At which biaxial strain in the (001) plane does the minimum direct gap of Sr2BiAsO6 (I4/m) come to 2.426 eV, within 0.004 eV? The question was answered with PBE calculations carried out in VASP. Runs are available at -4.5, -3, -1.5 and 0 % and at no other settings, which means the setting in question can only be one of these.

Starting at 0 %, the calculation gives 2.384 eV. With the first run placed at an extreme setting and its result too low, the remaining choices all lay on one side of it. The search therefore continued with -3 %, and the result there was 2.453 eV.

A linear estimate from the last two results places the target near -1.8 %. The closest setting available is -1.5 %, where the value is 2.426 eV. This lies within the tolerance, so the search ends here after three runs.